At which biaxial strain in the (001) plane does the density of GaP (zinc blende) reach 3.84 g/cm³, to within 0.01 g/cm³? Calculations with RPBE in Quantum ESPRESSO can answer that. Not every setting is open to calculation. Runs can be carried out at -1, 0, +1 and +2 % only.

At +1 %, the starting point, the result is 3.88 g/cm³. It is well established that stretching a crystal usually lowers its density. Given that the current value is too high, +2 % is the natural next choice, and it yields 3.84 g/cm³. Close enough: the search is complete.